### MgAl2O4 (spinel): steering its formation energy with the share of Al replaced by Ga

We look for the share of Al replaced by Ga that gives MgAl2O4 (spinel) a formation energy of −3.1077 eV/atom, within 0.0500 eV/atom, using RPA@r2SCAN calculations in VASP. The atomic positions and cell shapes were taken from r2SCAN relaxations done beforehand. The available runs cover 0, 25, 50, 75 and 100 % and nothing in between.

A first run at 50 % returns −2.8896 eV/atom.
To see which way the value moves after a first result that is too high, we add a run at 0 % and obtain −3.3598 eV/atom.
Drawing a straight line through the last two points puts the target near 27 %. The closest setting we can use is 25 %, and it yields −3.1208 eV/atom.
With the target reached within the tolerance, no further runs are needed. In total the search took three runs.